Among 11 crystals that contain hafnium, one is sought whose band gap equals 3.21 eV to within 0.10 eV. Candidates are calculated one by one with PBE in Quantum ESPRESSO 7.5. For each candidate, the mean nearest-neighbour distance is already available from previous calculations.

| candidate | mean nearest-neighbour distance (Å) |
|---|---|
| Ba2HfSi2O8 (P4bm) | 1.8364 |
| HfGeO4 (P-42_1m) | 1.9542 |
| ZrHfSi2 (Pmmn) | 2.7180 |
| HfNi2 (cubic Laves) | 2.5901 |
| Cs2HfI3Cl3 (R3m) | 2.9327 |
| Hf2SN (Pmm2) | 2.4110 |
| NaHfCuN2 (P-4m2) | 2.2225 |
| HfTiO4 (I4_1/a) | 1.9050 |
| Hf2VRe3 (P6_3/mmc) | 2.7500 |
| HfVN2 (P-6m2) | 2.1461 |
| Hf3TiO8 (Cmmm) | 2.1486 |

In earlier results for crystals that contain hafnium, the mean nearest-neighbour distance and the band gap mostly move in opposite directions: a larger mean nearest-neighbour distance comes with a smaller band gap. The search uses this. The first candidate is Hf3TiO8. Its band gap comes out as 1.72 eV. Since the value is too low, the search moves to a smaller mean nearest-neighbour distance. Ba2HfSi2O8, with 1.8364 Å, gives 4.46 eV. The last two results, taken on a straight line, point to a mean nearest-neighbour distance near 1.9788 Å. The next candidate is therefore HfGeO4, at 1.9542 Å, which gives 2.28 eV. Joining the last two results by a straight line gives a mean nearest-neighbour distance of about 1.9039 Å for the target. HfTiO4, whose mean nearest-neighbour distance is 1.9050 Å, is the nearest remaining choice and gives 3.24 eV. The search is complete. This crystal is the one that was looked for.